We search 9 crystals that contain copper for a density of 9.616 g/cm³ within 0.200 g/cm³, computing one candidate at a time with r2SCAN in GPAW.

The table below lists the mean atomic mass of every candidate, which is already known.

\begin{tabular}{lrr}
\hline
candidate & structure & mean atomic mass (u) \\
\hline
AlCu3 & Fm-3m & 54 \\
ScGaCu2 & Heusler & 60 \\
ZrCuGe2 & P4/nmm & 75 \\
CuAg4AuSn2 & Amm2 & 116 \\
NbCu5 & P6\_322 & 68 \\
CuSbF4 & R-3m & 44 \\
TiNbCu4 & Amm2 & 66 \\
Ti2AlCu & Pmmm & 47 \\
CuPt & CsCl type & 129 \\
\hline
\end{tabular}

We pick candidates with a simple rule that holds for crystals that contain copper: a higher mean atomic mass usually comes with a higher density.

1. First you compute AlCu3 and get 7.440 g/cm³.
2. To raise the value, you take ZrCuGe2, with a higher mean atomic mass (75 u), and obtain 7.558 g/cm³.
3. That is too low, so the next candidate has a higher mean atomic mass: CuAg4AuSn2, with 116 u. It gives 10.572 g/cm³.

None of the untried candidates has a mean atomic mass between 75 u and 116 u, the range that the results and the search rule point to. The search therefore ends without a match after three runs. The closest value comes from CuAg4AuSn2: 10.572 g/cm³.